Biaxial strain in the (100) plane required for a given band gap of Si2GeO6 (C222)

This section determines the biaxial strain in the (100) plane for which the band gap of Si2GeO6 (C222) is 4.48 eV within 0.02 eV. All runs use PBEsol in VASP. Runs are available at -2, -1, 0, +1 and +2 % and at no intermediate or further settings.

The first calculation is done at 0 % and gives 4.59 eV.
Because the value is too high and one point does not give the direction, the next run is at -2 %. The result is 4.68 eV.
The straight line through the two most recent results crosses the target at about +2.4 %. At +2 %, the nearest setting available, the result is 4.35 eV.
The results at 0 % and +2 % enclose the target. A run at +1 %, which lies between these settings, gives 4.48 eV.
The result is within the tolerance, which ends the search. In total, four runs were needed.